At which pressure does the volume per atom of ZrTa7C8 (P2/m) come to 11.11 Å³? The tolerance is 0.01 Å³. Runs are done with r2SCAN in VASP. The choice is limited to 0, 2.5, 5 and 7.5 GPa. Runs at other settings are not possible.

The search starts at 0 GPa, which gives 11.35 Å³. The result is too high. From physics, pressure lowers the volume per atom. That points to 5 GPa as the next setting. 5 GPa gives 11.18 Å³.

A straight line through the last two runs reaches the target at about 7.1 GPa. The nearest available setting is 7.5 GPa. It gives 11.10 Å³. This lies within the tolerance. The search ends.

Each run from the steps above is listed here. The order is the order of the runs.

```
pressure (GPa),volume per atom (Å³)
0,11.35
5,11.18
7.5,11.10
```